The question is at which biaxial strain in the (0001) plane the mean nearest-neighbour distance of Si4Ge7Sn (P3m1) reaches 2.450 Å, within 0.001 Å. Calculations with PET-MAD-S 1.6 in UPET answer it. We can run calculations at the following settings only: 0, +1, +2 and +3 %.

At 0 %, the first run gives 2.433 Å. The current value is too low. From physics, stretching a crystal usually moves its atoms apart. The search therefore moves to +1 %. This run gives 2.442 Å. Drawing a straight line through the last two results gives about +1.9 % for the target. The nearest setting available is +2 %. It yields 2.450 Å. The result lies within the tolerance. The search took three runs in total.

Here is the complete list of runs described above. They appear in the order in which they were carried out.

| strain (%) | mean nearest-neighbour distance (Å) |
|---|---|
| 0 | 2.433 |
| 1 | 2.442 |
| 2 | 2.450 |